At which strain along [001] under uniaxial stress does the density of LaC2 (I4/mmm) reach 5.31 g/cm³, within 0.01 g/cm³? We answer this with r2SCAN calculations in VASP 6.6.1. The choice is restricted to the settings -0.8, 0, +0.8 and +1.6 %, since runs are possible at these values only.

The search begins at 0 %, with a result of 5.28 g/cm³.

So far the value is too low. Since stretching a crystal usually lowers its density, the next run moves to the side that this points to, with −0.8 %, and gives 5.31 g/cm³.

This is close enough to the target of 5.31 g/cm³, within the tolerance, and the search ends after two runs.